**GaAlSb2 (P3m1): adjusting share of Sb replaced by As to obtain a required lattice parameter c**

At which share of Sb replaced by As does the lattice parameter c of GaAlSb2 (P3m1) reach 6.59 Å, within 0.03 Å? This is determined here through PBEsol calculations in GPAW. Calculations are available only at the following settings: 0, 25, 50, 75 and 100 %.

The run at 50 % returns 6.86 Å. Being too high, the result calls for a second run to establish the direction. At 0 %, the value is 7.11 Å. The value moved further from the target, so the other side is tried: at 75 %, the value is 6.73 Å. Moving further in the same direction, the next run is made at 100 %, with the result 6.60 Å. The target of 6.59 Å is met at 100 %, with 6.60 Å. The search took four runs.